Let us find, among 11 films with (001) faces that contain carbon, one whose surface energy is 1.83 J/m² within 0.09 J/m². We calculate the candidates one by one with PBE in GPAW.

For each candidate, the mean nearest-neighbour distance is known from earlier calculations and is shown in the table.

| candidate | crystal structure | film | mean nearest-neighbour distance (Å) |
|---|---|---|---|
| Ti2C(001) | Fd-3m | 4.3 Å | 2.094 |
| LaC2(001) | I4/mmm | 6.6 Å | 1.698 |
| SiC(001) | rock salt | 16.2 Å | 2.020 |
| ZrC(001) | rock salt | 14.1 Å | 2.303 |
| HfC(001) | rock salt | 4.6 Å | 2.220 |
| Ta4C5(001) | I4/m | 6.6 Å | 2.132 |
| TaC(001) | rock salt | 9.0 Å | 2.143 |
| Ta2NbC3(001) | I4/mmm | 6.7 Å | 2.167 |
| ZrTa2C3(001) | Immm | 4.8 Å | 2.216 |
| TaNb2C3(001) | Immm | 4.8 Å | 2.179 |
| MgC2(001) | I4/mmm | 11.3 Å | 1.572 |

For films with (001) faces that contain carbon, earlier results show the mean nearest-neighbour distance and the surface energy mostly rising together, so a larger mean nearest-neighbour distance suggests a higher surface energy. That guides our choice. We start with MgC2(001), which gives 1.01 J/m². Since the result is too low, LaC2(001) comes next. Its mean nearest-neighbour distance of 1.698 Å is larger. The calculation gives 0.77 J/m². Contrary to what we expected, LaC2(001) is further from the target. Clearly, more than the mean nearest-neighbour distance matters. Being below the target, the result points to a larger mean nearest-neighbour distance. For SiC(001) (mean nearest-neighbour distance 2.020 Å), the calculation gave 1.27 J/m². This is too low, so a crystal with a larger mean nearest-neighbour distance is chosen next: Ta2NbC3(001), with a mean nearest-neighbour distance of 2.167 Å. It gives 1.51 J/m². This is too low, so a crystal with a larger mean nearest-neighbour distance is chosen next: HfC(001), with a mean nearest-neighbour distance of 2.220 Å. It gives 1.84 J/m². That matches the target of 1.83 J/m², so the search ends with this crystal.